# Matching a target density of states near the Fermi level within films with (0001) faces

The aim is to find, among 14 films with (0001) faces, a crystal whose density of states near the Fermi level is within 0.05 states/eV per atom of 1.70 states/eV per atom. Each candidate is calculated in turn with AM05 in SIESTA.

Earlier calculations give the following values of mean nearest-neighbour distance for the candidates.

| candidate | crystal structure | film | mean nearest-neighbour distance (Å) |
|---|---|---|---|
| NaBi3(0001) | P6_3/mmc | 11.2 Å | 3.38 |
| Li2Mg(0001) | – | 15 Å, Mg at the surface | 3.05 |
| Li(0001) | – | 15 Å, Li at the surface | 3.00 |
| Cu3Sn(0001) | – | 8 Å, Sn at the surface | 2.61 |
| AlCu6Sn(0001) | – | 8 Å, Al at the surface | 2.58 |
| Al3Ni2(0001) | R-3m | 9.9 Å | 2.49 |
| Zr3Al(0001) | P6_3/mmc | 10.0 Å | 2.97 |
| LiAu2Hg(0001) | – | 7 Å, Au at the surface | 2.78 |
| Cu6SnSb(0001) | – | 8 Å, Sb at the surface | 2.59 |
| Ti2O3(0001) | R-3c | 4.7 Å | 1.87 |
| La(0001) | P6_3/mmc | 9.1 Å | 3.59 |
| Li2Mn(0001) | – | 15 Å, Mn at the surface | 2.88 |
| Li2Ag(0001) | – | 15 Å, Ag at the surface | 2.82 |
| InCu6Sn(0001) | – | 8 Å, In at the surface | 2.59 |

Previous results for films with (0001) faces link a larger mean nearest-neighbour distance mostly to a higher density of states near the Fermi level, and the choice is based on this.

For the first candidate, Li(0001), the density of states near the Fermi level is 0.51 states/eV per atom.

Being too low, the result calls for a larger mean nearest-neighbour distance. La(0001), with 3.59 Å, gives 1.67 states/eV per atom.

This result is within tolerance of the target, so this is the crystal sought.